For La2Al6AuPt (Cm), we look for the pressure that brings the lattice parameter b to 4.3637 Å, to within 0.0030 Å, using PBE calculations in SIESTA 5.4.2. For this, the options are 0, 1, 2 and 4 GPa, with nothing outside that list.

The first run, at 0 GPa, gives 4.3794 Å. The value so far is too high. Since pressure usually shortens the lattice parameters, the next run uses 1 GPa, which gives 4.3619 Å. Close enough to 4.3637 Å, so no further runs are needed.